**The formation energy of crystals of space group F-43m: finding a match to a target**

The task: find which of 14 crystals of space group F-43m reaches a formation energy of -0.571 eV/atom, within 0.100 eV/atom, calculating one candidate at a time with r2SCAN in the unnamed plane-wave code. The mean atomic mass of each candidate is already known:

| candidate | mean atomic mass (u) |
|---|---|
| Fe2CoPb | 94.5 |
| CaLaMg4 | 46.0 |
| NiCu2Sn | 76.1 |
| BaSrHfSnO6 | 61.8 |
| BaLiPrTeO6 | 50.9 |
| FeCoPt2 | 126.2 |
| BaSrZrPdO6 | 51.9 |
| AlCu2Ru | 63.8 |
| Li2GaAu | 70.1 |
| Fe2CoSi | 49.7 |
| GaAgPtRu | 118.4 |
| ZnSO4 | 26.9 |
| Cu6SiO8 | 35.8 |
| MgZnIn4O8 | 48.4 |

Among crystals of space group F-43m, a higher mean atomic mass mostly goes with a higher formation energy, according to earlier results. The search uses this. The first result, for FeCoPt2, is -0.080 eV/atom. This is above the target. A candidate with a lower mean atomic mass should help, and GaAgPtRu has one, at 118.4 u. Its result is 0.007 eV/atom. Against the rule of thumb, GaAgPtRu moved the result away from the target. The mean atomic mass alone does not decide, and the search continues. Because the last result is too high, we move to Fe2CoPb, whose mean atomic mass of 94.5 u is lower. The calculation yields 0.380 eV/atom. Fe2CoPb does not follow the rule of thumb: its result is further from the target. Other factors besides the mean atomic mass play a part, and the search continues. To lower the result, we choose Li2GaAu, whose mean atomic mass of 70.1 u is lower. The calculation gives -0.531 eV/atom. Being close enough to -0.571 eV/atom, this crystal ends the search.